A search among crystals that contain chromium for a chosen linear thermal expansion coefficient at 300 K

Of 12 crystals that contain chromium, the aim was to identify one with a linear thermal expansion coefficient at 300 K of 6.8 ×10⁻⁶/K, to within 0.1 ×10⁻⁶/K. The linear thermal expansion coefficient at 300 K was obtained with PET-OMAD-S in UPET, candidate by candidate. Earlier calculations had provided the bulk modulus for every candidate. These values are given in the following table.

```
candidate         bulk modulus (GPa)
CrMo3 (Fm-3m)                 255.59
CrB (I4_1/amd)                276.66
VCr3 (Fm-3m)                  229.14
CrW3 (Fm-3m)                  280.30
CrMo (CsCl type)              256.23
Cr3Mo (Fm-3m)                 251.44
CrW (CsCl type)               273.80
Cr3Si (Pm-3n)                 244.36
CrSi2 (P6_222)                201.50
Cr3Sn (Pm-3n)                 213.18
CrSi2 (P6_422)                201.44
Cr3W (Fm-3m)                  262.65
```

In selecting candidates, I relied on the trend found earlier for crystals that contain chromium: those with a higher bulk modulus mostly showed a smaller linear thermal expansion coefficient at 300 K. The calculation for CrMo, the first candidate, gave 6.1 ×10⁻⁶/K. As the result lay below the target, Cr3Si was taken next for its lower bulk modulus of 244.36 GPa, and it gave 6.7 ×10⁻⁶/K. This crystal therefore matched the target of 6.8 ×10⁻⁶/K, and the search was complete after two runs.